## Setting the density of Zr2HfTiN4 (C2/m) through the strain along [001] under uniaxial stress

Calculations with r2SCAN in VASP 6.6.1 are used to find the strain along [001] under uniaxial stress that brings the density of Zr2HfTiN4 (C2/m) to 8.55 g/cm³, within 0.01 g/cm³. Calculations are available only at the following settings: -1, 0, +1 and +2 %.

The search begins at 0 %, with a result of 8.51 g/cm³.

The result is too low, and because stretching a crystal usually lowers its density, the next setting is -1 %. It yields 8.55 g/cm³.

With this value inside the tolerance, the search is complete after two runs.